The aim is to find the share of In replaced by Al at which the volume per atom of In6SbAs3P2 (Cm) equals 23.886 Å³ to within 0.300 Å³. I use r2SCAN calculations carried out with VASP. Only the settings 0, 16.7, 66.7, 83.3 and 100 % could be computed, so the answer has to be chosen from among them.

I start at 100 % and obtain 23.017 Å³.

I began at an extreme of the setting range and obtained a value below the target. That left settings on one side only, and I continued with 66.7 %, which yielded 24.757 Å³.

A linear estimate from the last two points gives about 83 %. I therefore run at 83.3 %, the nearest available setting, and get 23.867 Å³.

This is close enough to 23.886 Å³ to meet the tolerance, and I stopped there.

All calculations described above appear in the following table, in the order they were made.

| share replaced (%) | volume per atom (Å³) |
|---|---|
| 100 | 23.017 |
| 66.7 | 24.757 |
| 83.3 | 23.867 |